### Finding the pressure that gives Ag (fcc) a chosen Fermi velocity

The task is to find the pressure at which Ag (fcc) has a Fermi velocity of 14.60 ×10⁵ m/s, within 0.02 ×10⁵ m/s. The calculations use PBEsol in VASP. The available settings are limited to 0, 3, 6, 9 and 12 GPa.

At 0 GPa, the first calculation gives 14.21 ×10⁵ m/s. At the extreme setting of the first run, the value is too low. This leaves settings on one side only. The search moves to 3 GPa. It gives 14.33 ×10⁵ m/s. A linear estimate from the last two runs puts the target at about 9.8 GPa. The closest setting on offer is 9 GPa. It gives 14.52 ×10⁵ m/s. A straight line through the last two runs reaches the target near 11.5 GPa. The nearest available setting is 12 GPa, which gives 14.60 ×10⁵ m/s. This is within the tolerance of the target. The search ends with four runs in total.